Quantum ESPRESSO calculations with PBEsol guide the search. The target is a minimum direct gap of 2.084 eV for ScGa2InO6 (P3m1), within 0.010 eV. We vary the pressure. Only a fixed set of settings is available: 0, 2, 4 and 6 GPa.

We start at 0 GPa. The result is 2.010 eV. With the first run placed at the extreme end of the range and its result too low, the search could only move in one direction. 2 GPa was therefore tried next, giving 2.087 eV. We are within the tolerance now, and the search stops after two runs.